At which biaxial strain in the (001) plane does the volume per atom of Lu2NbAlO7 (Cm) reach 14.242 Å³, within 0.020 Å³? We answer this with a series of r2SCAN calculations in VASP 6.6.1. Only the settings -0.8, 0, +0.8 and +1.6 % were available for the calculations, and any answer must be drawn from them.

We begin at 0 %, which yields 14.181 Å³. The value so far was too low. Because stretching a crystal usually gives it more volume, the next run used +1.6 %, which gave 14.383 Å³. From the last two runs, a linear estimate puts the target at roughly +0.48 %. At +0.8 %, the closest setting available, the result is 14.285 Å³. Although the results for the adjacent settings 0 % and +0.8 % enclose the target of 14.242 Å³, both lie outside the tolerance, so the search found no suitable setting. The closest is +0.8 %, with 14.285 Å³, and a straight-line estimate puts the crossing at about +0.47 %.